Matching a required minimum direct gap within a set of crystals that contain fluorine

Calculations with PBE0 in VASP were run one candidate at a time to find which of 12 crystals that contain fluorine gives a minimum direct gap of 7.43 eV within 0.20 eV. Before these calculations, all structures were relaxed with PBEsol.

The mean atomic mass was known for each candidate in advance:

| candidate | structure | mean atomic mass (u) |
|---|---|---|
| CaZnF4 | Cmmm | 30 |
| Cs2TiF6 | P-3m1 | 48 |
| Cs2NiF6 | Fm-3m | 49 |
| KIF2 | R-3m | 51 |
| Ba3In2O5F2 | I4/mmm | 63 |
| BaAgTeF | P4/nmm | 98 |
| SrCdF4 | P4/nmm | 46 |
| SrMgF4 | P4/nmm | 31 |
| BaCuTeF | P4/nmm | 87 |
| Cs2CuSbF6 | P4/mmm | 57 |
| CaCdF4 | Cmmm | 38 |
| CaHgF4 | Cmmm | 53 |

Earlier results for crystals that contain fluorine showed that those with a higher mean atomic mass mostly had a smaller minimum direct gap. This trend was used to choose the next candidate. SrMgF4 was calculated first. Its minimum direct gap came out at 8.89 eV. The value was above the target. SrCdF4 followed, with a higher mean atomic mass of 46 u, and yielded 6.85 eV. A straight line through the last two results put the target at a mean atomic mass of about 42 u. Of the remaining candidates, CaCdF4 came nearest (38 u) and gave 7.45 eV. This crystal matched the requirement, and the search ended after three runs.